The pressure needed for a chosen minimum direct gap in KI (NiAs type)

The question is at which pressure the minimum direct gap of KI (NiAs type) reaches 4.002 eV, within 0.020 eV. We answer it with PBE calculations in VASP. The available runs are at 0, 1, 2 and 3 GPa only.

The first calculation is at 0 GPa, and it gives 3.771 eV. The first run used a setting at the end of the range. Its result was too low. Only settings on one side remain. The next run uses 2 GPa. It gives 4.050 eV.

With the target between 0 GPa and 2 GPa, we pick 1 GPa in the middle range and get 3.931 eV. So the search ends without a match. 1 GPa and 2 GPa are adjacent settings that bracket 4.002 eV, but neither is close enough. Of the two, 2 GPa is closer, giving 4.050 eV. A linear estimate puts the crossing at about 1.6 GPa.